## Effect of share of F replaced by Br on the Young's modulus of KF (rock salt)

The search determines the share of F replaced by Br at which the Young's modulus of KF (rock salt) reaches 23.1 GPa to within 1.0 GPa, using PBEsol calculations in VASP 6.6.1. Results are available solely for 0, 25, 50, 75 and 100 %.

A first calculation at 100 % yields 20.8 GPa. Since the result at the extreme setting was already too low, the search continues on the one remaining side with 75 %, which gives 23.2 GPa. The target of 23.1 GPa is thus met within the tolerance. Interpolation between the runs places the exact value of 23.1 GPa at about 76.0 %.